The question is at which pressure the mean nearest-neighbour distance of Nb (bcc) reaches 2.865 Å, within 0.002 Å. We answer it with PBE calculations in VASP 6.6.1. Each run must use one of the settings 0, 1.5, 3 and 6 GPa. Other settings are not available.

Run 1 is made at 6 GPa. Result: 2.835 Å.
Known from physics: pressure usually brings the atoms closer together. With the current value too low, the search moves to 1.5 GPa and obtains 2.858 Å.
Drawing a straight line through the last two results, we expect the target near 0.1 GPa. The closest setting we can use is 0 GPa. It gives 2.866 Å.
With this, the target of 2.865 Å is met within the tolerance, and the search stops.